Here, 14 films that contain magnesium are candidates. One of them should have a band gap of 2.66 eV, within 0.10 eV. The candidates are calculated one by one with PBEsol, using Quantum ESPRESSO.

Earlier work provides mean nearest-neighbour distance for each candidate, as listed in the following table.

```
candidate        crystal structure                     film  mean nearest-neighbour distance (Å)
MgSe(110)              zinc blende                    6.3 Å                                2.518
NaMgF3(001)                   Pnma                    5.3 Å                                1.999
MgAl(001)                    Fd-3m                    8.5 Å                                2.869
Li4Mg(100)                    C2/m                   20.5 Å                                2.874
Mg3Zn2O5(100)                 C2/m                   12.9 Å                                2.010
Mg2Sn(111)            antifluorite                    7.8 Å                                2.859
MgTiO3(0001)                   R-3                   18.5 Å                                1.894
Mg2AsI(11-20)                 P3m1                    6.2 Å                                2.630
SrMg2Bi2(11-20)              P-3m1                    9.6 Å                                2.981
Mg2ZnO3(10-10)                   –  10 Å, Mg at the surface                                1.989
Mg3Br4F2(100)               I4/mmm                   11.6 Å                                2.254
MgGeN2(11-20)                  R3m                    8.0 Å                                1.857
Mg3Sc(111)                       –   8 Å, Mg at the surface                                3.134
MgSiO3(100)                   C2/m                   10.3 Å                                1.773
```

It has been found for films that contain magnesium that, where the mean nearest-neighbour distance is larger, the band gap is mostly smaller. This guides the search.

First, Mg2Sn(111) is calculated. The result is 0.45 eV. The result is too low. A smaller mean nearest-neighbour distance is therefore sought. Mg3Br4F2(100) is chosen (2.254 Å), and it gives 3.43 eV. A straight line through the last two results puts the target at a mean nearest-neighbour distance of about 2.410 Å. Of the crystals left, MgSe(110) comes nearest, with 2.518 Å. It gives 2.60 eV. This is the crystal that was looked for, and the search ends.